Which of the 9 sheets that contain selenium has an interlayer binding energy within 0.0050 J/m² of 0.2860 J/m²? I calculated the candidates in turn with PET-MAD-S 1.6+D3(BJ), using UPET. Earlier calculations provide the layer spacing for every candidate, as shown in the following table.

| candidate | form | layer spacing (Å) |
|---|---|---|
| SnSeS | turned 180°, Se over Se | 6.06 |
| ScSbTeSe2 | turned 180°, Te over Se | 10.46 |
| Sc2Te2Se | parallel, Te over Sc | 9.94 |
| InSe | turned 180°, Se over a hollow | 8.32 |
| GaInSeS | parallel, S over a hollow | 8.06 |
| HfSeS | parallel, S over S | 6.01 |
| ZrSeS | turned 180°, S over S | 6.07 |
| BiSbTe2Se | parallel, Te over Te | 11.19 |
| GaSbSe2S | parallel, Se over S | 9.94 |

The choice of the next candidate is guided by earlier results for sheets that contain selenium, in which a larger layer spacing mostly coincided with a lower interlayer binding energy.

The calculation for BiSbTe2Se, the first candidate, gives 0.1905 J/m².

The value is too low. Moving to a smaller layer spacing, the next candidate was GaInSeS, with 8.06 Å, and it gave 0.3006 J/m².

A linear estimate from the last two points places the target near a layer spacing of 8.48 Å. The closest remaining candidate is InSe, at 8.32 Å, which yielded 0.2867 J/m².

This crystal is accordingly the one that was being looked for, and no further candidates need to be examined.